Which biaxial strain in the (001) plane gives Ta2O5 (Cmmm) a density of 7.42 g/cm³, within 0.01 g/cm³? Calculations with PET-OMat-S+D3(BJ), carried out in UPET, settle this. The accessible settings are limited to -1, -0.5, 0, +0.5 and +1 %.

At 0 %, the first calculation gives 7.49 g/cm³.

So far the value is too high. The relevant fact is that stretching a crystal usually lowers its density. Accordingly, +0.5 % is tried next. Its result is 7.42 g/cm³.

The target of 7.42 g/cm³ is thus met within the tolerance. The search ends after two runs.